Picking one of the crystals that contain gallium by its minimum direct gap

Which of 13 crystals that contain gallium has a minimum direct gap of 0.946 eV, within 0.080 eV? We calculate the minimum direct gap with PBE+D3(BJ) in VASP, one candidate at a time. The crystal structures had been relaxed beforehand with PBEsol. We already know the mean atomic mass of all candidates, as the following table shows.

```json
[
  {"candidate": "GaAs (wurtzite)", "mean atomic mass (u)": 72.32},
  {"candidate": "Ga5As3P2 (R3m)", "mean atomic mass (u)": 63.53},
  {"candidate": "Al2GaSb2As (Cm)", "mean atomic mass (u)": 73.69},
  {"candidate": "Al2GaAs3 (Imm2)", "mean atomic mass (u)": 58.08},
  {"candidate": "AlGaIn2N4 (Cm)", "mean atomic mass (u)": 47.80},
  {"candidate": "AlGa2As3 (P-4m2)", "mean atomic mass (u)": 65.20},
  {"candidate": "AlGa2N3 (P3m1)", "mean atomic mass (u)": 34.74},
  {"candidate": "AlGaIn2P4 (Cm)", "mean atomic mass (u)": 56.28},
  {"candidate": "GaBSbAs (R3m)", "mean atomic mass (u)": 69.30},
  {"candidate": "GaInAsP (Pmm2)", "mean atomic mass (u)": 72.61},
  {"candidate": "AlGa2SbAs2 (Imm2)", "mean atomic mass (u)": 73.01},
  {"candidate": "AlGaO3 (Pmn2_1)", "mean atomic mass (u)": 28.94},
  {"candidate": "GaIn3As2P2 (Cm)", "mean atomic mass (u)": 78.25}
]
```

We can use what earlier results tell us about crystals that contain gallium. In these, the ones with a higher mean atomic mass mostly have a smaller minimum direct gap, and this steers the search.

Our first calculation is for GaIn3As2P2, with a result of 0.234 eV.

The result is below the target. We therefore move to a lower mean atomic mass and try Ga5As3P2 (63.53 u), which gives 0.891 eV.

That makes this crystal the one we wanted, and the search is done.